This search concerns ZnCd3Te4 (P-43m): which strain along [110] under uniaxial stress gives a minimum direct gap of 0.736 eV, within 0.008 eV? Each run is an LDA calculation in VASP 6.6.1. The settings available for the runs are -3.6, -2.4, -1.2 and 0 %, and no others.

First setting: 0 %. Result: 0.758 eV.

The value from the first run, made at the extreme setting, is too high. With only one direction left, we take −2.4 % next. The result is 0.673 eV.

The target lies between the results at −2.4 % and 0 %, so we run at −1.2 %, which lies between them. It gives 0.719 eV.

No setting meets the tolerance. The target 0.736 eV falls between −1.2 % and 0 %, two neighbouring settings, and the closer of the two is −1.2 % at 0.719 eV. Interpolating linearly between them gives about −0.7 %.